Tuning the Poisson's ratio of CuAu5Sn6 (R-3) by share of Au replaced by Ag

To establish the share of Au replaced by Ag at which the Poisson's ratio of CuAu5Sn6 (R-3) equaled 0.400 to within 0.002, a series of PET-OMAD-S calculations was run in UPET. Only the settings 0, 20, 60, 80 and 100 % were available for the calculations.

The first run, at 80 %, gave 0.392. The first value was too low. To find the direction of change, a run at 100 % was added, yielding 0.399. This met the target of 0.400 within the tolerance, completing the search after two runs.